# Finding a crystal with a target minimum direct gap among crystals of space group Cm

Using PBEsol+D3(BJ) in GPAW, we compute the minimum direct gap of 11 crystals of space group Cm one by one until a candidate reaches 0.66 eV within 0.08 eV. All calculations use structures that we first relax with PBE+D3(BJ).

We list the known mean atomic mass of the candidates below.

| candidate | mean atomic mass (u) |
|---|---|
| BiSbSe3 | 113.5 |
| LiAlBr2Cl2 | 44.1 |
| In3SbSe4S2 | 84.6 |
| AlAgBr2Cl2 | 60.9 |
| AlAuBr2Cl2 | 75.8 |
| Ga3Te2Se | 90.6 |
| In2SeS | 85.2 |
| AlCuBr2Cl2 | 53.5 |
| BiSb3Te3S3 | 105.3 |
| Cd3HgBr3Cl5 | 79.6 |
| Sn2SeS3 | 68.8 |

The choice of candidates follows a trend seen in earlier results for crystals of space group Cm. In these, a higher mean atomic mass usually comes with a smaller minimum direct gap. Our first calculation, for AlAgBr2Cl2, gives 2.44 eV. The result lies above the target, which points to BiSb3Te3S3 with its higher mean atomic mass of 105.3 u. It yields 0.41 eV. Since the result is too low, the next candidate has a lower mean atomic mass. Ga3Te2Se (90.6 u) gives 0.67 eV. This crystal is therefore the one we look for, and the search ends.